Calculations with HSE06 in VASP are used to find which of 13 crystals of three elements has a band gap of 4.80 eV to within 0.20 eV, treating one candidate at a time. The crystal structures had been relaxed with PBEsol beforehand.

The following table lists the candidates with their previously known mean atomic mass.

```
candidate  structure  mean atomic mass (u)
YSc2N3          Immm                  36.8
GaInP2          P3m1                  61.6
YSc2N3        P4/mmm                  36.8
TlBiS2          R-3m                 119.4
ZnSnN2           R3m                  53.0
NaHO          P2_1/m                  13.3
AlHO2         Pmn2_1                  15.0
Ga3AlAs4       P-43m                  67.0
InAuSb2         P3m1                 138.8
ZnCdTe2           Cm                 108.2
SmSbTe        P4/nmm                 133.2
CoSbS          P2_13                  70.9
Si3Ge2Sn        Imm2                  58.0
```

Among crystals of three elements, earlier results indicate that a higher mean atomic mass mostly goes with a smaller band gap. The search uses this as a guide.

For ZnCdTe2, the first candidate, the result is 1.83 eV.

To bring the result up, a candidate with a lower mean atomic mass is needed. The next calculation is for ZnSnN2, with a mean atomic mass of 53.0 u, and gives 0.00 eV.

Against the expected tendency, ZnSnN2 takes the result further from the target. The mean atomic mass evidently does not determine the outcome alone, and the search goes on. As the value is too low, a candidate with a lower mean atomic mass is selected, namely NaHO, with 13.3 u. Its result is 4.79 eV.

This result, 4.79 eV for NaHO, satisfies the target, and the search concludes.